The aim is to find the number of layers at which the band gap of BN (R3m) reaches 4.11 eV, within 0.04 eV. Calculations with PBEsol in PySCF answer this. The geometries used here come from an earlier relaxation with rev-vdW-DF2. Only the settings 1, 2, 3 and 5 layers are accessible in the calculations.

A first calculation is made at 2 layers. It yields 4.37 eV. Since the value is too high and one run gives no direction, the next run is at 5 layers. It yields 3.80 eV.

The runs at 2 layers and 5 layers enclose the target. The intermediate setting 3 layers gives 4.13 eV. The result meets the target of 4.11 eV within the tolerance. No further run is needed, and the search ends after three runs.